**Tuning the maximum zone-centre phonon frequency without LO shift of GaS (P6_3/mmc) through the biaxial strain in the (0001) plane**

For GaS (P6_3/mmc), we search for the biaxial strain in the (0001) plane that gives a maximum zone-centre phonon frequency without LO shift of 381 cm⁻¹, within 1 cm⁻¹, using PBE+D3 as implemented in GPAW. We compute this quantity only at -2.25, -1.5, -0.75 and 0 %.

The search begins at −0.75 %, which yields 370 cm⁻¹. The value falls short of the target. Since one run does not reveal the direction, we calculate a second point at 0 % and obtain 365 cm⁻¹. A straight line through the last two runs reaches the target at about −2.40 %. The nearest available setting, −2.25 %, gives 381 cm⁻¹. This run satisfies the tolerance and completes the search.